Search for the biaxial strain in the (010) plane that gives Zn2As2O7 (C2/m) the wanted minimum direct gap

For Zn2As2O7 (C2/m), the biaxial strain in the (010) plane was sought at which the calculated minimum direct gap equals 2.152 eV within 0.008 eV. All runs used PBEsol in VASP. At -2, -1, 0, +1 and +2 %, and at no other setting, runs could be performed.

A value of 2.246 eV is obtained in the first run, at 0 %. With the result too high and no direction yet known, a second calculation at +1 % gives 2.205 eV. Next, +2 % is chosen as the available setting nearest to +2.3 %, where a straight line through the last two results meets the target. It gives 2.147 eV. This lies within the tolerance, so the search ends here.